Question: at which biaxial strain in the (100) plane does the density of Si2Ge2Sn (Cm) reach 4.37 g/cm³, within 0.01 g/cm³? We answer this with GFN1-xTB calculations in tblite. Runs can be done at -3, -2, -1 and 0 % and nowhere else. Any answer has to come from one of these settings.

Run 1 is at 0 % and gives 4.32 g/cm³. The search stands at a value that is too low. It is known that stretching a crystal usually lowers its density. Following that, the next setting is -2 %. It gives 4.42 g/cm³. From a linear estimate, the target lies at about -1.0 %. We pick -1 %, the nearest available setting, and get 4.37 g/cm³. That is within the tolerance of the target. The search ends here.